This section seeks the biaxial strain in the (10-10) plane at which SrTiO3 (R-3) attains a volume per atom of 13.57 Å³, to within 0.04 Å³, using PBEsol as implemented in GPAW. Calculations are available only at -1.5, 0, +1.5 and +3 %, so the answer can be given only in terms of these settings.

The first setting tried is +1.5 %, which gives 13.31 Å³.

The present value is too low. Given that stretching a crystal usually gives it more volume, the appropriate step is towards +3 %, and the run at that setting returned 13.55 Å³.

This falls within the tolerance around the target of 13.57 Å³, so the search closes after two runs.